We searched for the biaxial strain in the (0001) plane that brought the band gap of BaTiO3 (R3m) to 3.86 eV, within 0.02 eV, using G0W0@LDA calculations performed with ABINIT. Structural relaxation had been carried out beforehand with PBEsol, and those structures were used without change. The grid of settings comprised -1, 0, +1 and +2 % only.

The search began at +2 %, where the value was 4.19 eV. Since the result from the extreme setting used first was too high, all remaining candidates lay on one side of it. The run with +1 % followed and yielded 4.10 eV. A linear estimate from the last two runs placed the target near -1.7 %, so the next run was made at -1 %, the closest available setting. It gave 3.86 eV. This was within the tolerance, and the search ended.